**HfN (rock salt) and the share of Hf replaced by Zr needed for a target Poisson's ratio**

To find where the Poisson's ratio of HfN (rock salt) comes to 0.255, within 0.001, we vary the share of Hf replaced by Zr and calculate each setting with PET-OMAD-S in UPET. Each candidate setting must come from this list: 0, 25, 50, 75 and 100 %.

We start at 100 % and obtain 0.265. The search starts at an extreme setting, and the value there is too high. That leaves only one direction to go. Setting 75 % comes next and yields 0.261. The last step went the right way but not far enough, so we move on to 50 %. It gives 0.260. Still short of the target, we push on to 25 %, which returns 0.255. This one is within the tolerance, and the search finishes.